Target: a band gap of 2.93 eV, within 0.10 eV. Candidates: 9 crystals that contain indium. Method: r2SCAN+rVV10 in VASP, one calculation per candidate. For the record, PBEsol was used to relax the crystal structures before these values were calculated. Already known for all candidates is the mean atomic mass, listed below.

| candidate | structure | mean atomic mass (u) |
|---|---|---|
| GaIn3SbAs3 | Pm | 95 |
| In2Ag2Te3Se | Amm2 | 113 |
| Sc2Al3In3O12 | R3 | 35 |
| YInO3 | R3c | 50 |
| In2Ag2GeS6 | Cc | 65 |
| ScInO3 | P6_3/mmc | 42 |
| GaInCdTe4 | I-4 | 115 |
| Cs2InAgF6 | Fm-3m | 60 |
| YAlIn2N4 | Pm | 50 |

For crystals that contain indium, earlier data suggest the mean atomic mass and the band gap mostly move in opposite directions: a higher mean atomic mass usually means a smaller band gap. This steers the search.

The search opens with YAlIn2N4, and the result is 0.78 eV. Too low, so the next pick has a lower mean atomic mass. That is Sc2Al3In3O12, at 35 u, and it comes out at 3.76 eV. Using a linear estimate, a mean atomic mass of about 39 u should hit the target. The best match left is ScInO3, with 42 u, and its result is 2.91 eV. This crystal meets the target, so the search is done.